Tuning the mean nearest-neighbour distance of Ni2Pd (CdI2 type) by thickness of a film with (10-10) faces

It is to be determined at which thickness of a film with (10-10) faces the mean nearest-neighbour distance of Ni2Pd (CdI2 type) reaches 2.492 Å, within 0.001 Å. This is answered by calculations with EAM in LAMMPS. No setting other than 4.6, 6.9, 9.1 and 11.4 Å can be used in a run.

A first calculation at 9.1 Å yields 2.487 Å. The result is too low, and one run does not show which way the setting should be changed. A second run is therefore made at 11.4 Å, giving 2.492 Å. This result is accepted as within the tolerance, and the search is concluded.